The search covers 15 crystals of space group Imm2. Target: a shear modulus of 33.4 GPa, tolerance 3.0 GPa. Each candidate is calculated separately with PBEsol in VASP. Candidate mean nearest-neighbour distances from earlier calculations are tabulated below.

| candidate | mean nearest-neighbour distance (Å) |
|---|---|
| Cd2HgS3 | 2.5295 |
| GaInBN3 | 1.8337 |
| B3Sb2As | 2.1360 |
| Zn5TeSe2S2 | 2.3859 |
| Al2InSbP2 | 2.4479 |
| Si5Ge | 2.3582 |
| In2Te3 | 2.7751 |
| Mg4H5F3 | 1.9486 |
| Al2GaAsP2 | 2.3854 |
| Al2Ga3As2P3 | 2.3855 |
| MgCd2S3 | 2.4703 |
| AlGaInP3 | 2.3975 |
| AlIn2P3 | 2.4240 |
| Al5SbAs2P2 | 2.4460 |
| Si7GeSn2 | 2.4213 |

Among crystals of space group Imm2, mean nearest-neighbour distance and shear modulus mostly move in opposite directions in earlier results: a larger mean nearest-neighbour distance goes with a lower shear modulus. The search uses this. GaInBN3 is calculated first. Its shear modulus is 101.1 GPa. To bring the value down, a crystal with a larger mean nearest-neighbour distance is taken: Al5SbAs2P2, at 2.4460 Å. Its result is 38.5 GPa. A straight line through the last two results places the target at a mean nearest-neighbour distance of about 2.4959 Å. Of the remaining candidates, MgCd2S3 is nearest, at 2.4703 Å, and gives 17.7 GPa. The result is below the target, so the next candidate has a smaller mean nearest-neighbour distance: Al2InSbP2, at 2.4479 Å. It gives 34.3 GPa. This is the crystal sought, and the search ends.